# Matching a chosen maximum instantaneous d-shell moment within crystals of space group P-62m

The question is which of 12 crystals of space group P-62m has a maximum instantaneous d-shell moment of 1.68 μB, to within 0.02 μB. The maximum instantaneous d-shell moment is calculated for one candidate at a time with PBEsol+DMFT in w2dynamics. These runs used structures relaxed previously with r2SCAN. DMFT describes the paramagnet at 600 K. The maximum lasting d-shell moment of each candidate is known from earlier calculations:

| candidate | max. lasting moment of a d shell (μB) |
|---|---|
| ZrTiSi | 0.1 |
| Zr6NiGe2 | 0.0 |
| Hf5TiTe6 | 0.1 |
| TaPdSi | 0.0 |
| Ta5NbN6 | 0.1 |
| Zr6Ga2Ni | 0.0 |
| Zr3Ti3SiGe2 | 0.1 |
| ScRuGe | 0.1 |
| TiIrSi | 0.1 |
| ScTi5 | 0.2 |
| Ti2Si | 0.1 |
| TiCoSi | 0.2 |

Previous results suggest that, for crystals of space group P-62m, the maximum instantaneous d-shell moment is mostly larger where the maximum lasting d-shell moment is larger. Candidates are picked with this in mind.

1. Starting with Ti2Si: 1.65 μB.
2. Too low. Moving to a larger maximum lasting d-shell moment, we try ScTi5 (0.2 μB), which gives 1.69 μB.

This is the crystal we were looking for, so the search stops here.